Tuning the mean nearest-neighbour distance of TiAl3 (I4/mmm) by pressure

Calculations with PBEsol in VASP 6.6.1 were used to locate the pressure at which the mean nearest-neighbour distance of TiAl3 (I4/mmm) came to 2.680 Å, within 0.002 Å. Only the settings 0, 1.5, 3, 4.5 and 6 GPa were available for the calculations.

We started at 4.5 GPa and obtained 2.665 Å. Because pressure usually brings the atoms closer together and the last result was too low, the search proceeded to 3 GPa. This run gave 2.676 Å. Since the last change was in the correct direction but too small, we continued to 0 GPa and obtained 2.698 Å. Since the target fell between the values obtained at 0 GPa and 3 GPa, an intermediate run at 1.5 GPa followed and yielded 2.687 Å. Although the target of 2.680 Å lay between the results for the neighbouring settings 1.5 GPa and 3 GPa, neither was within the tolerance, and the search therefore found no suitable setting. The best result was 2.676 Å, for 3 GPa. Interpolating linearly between the two gave an estimate of about 2.5 GPa.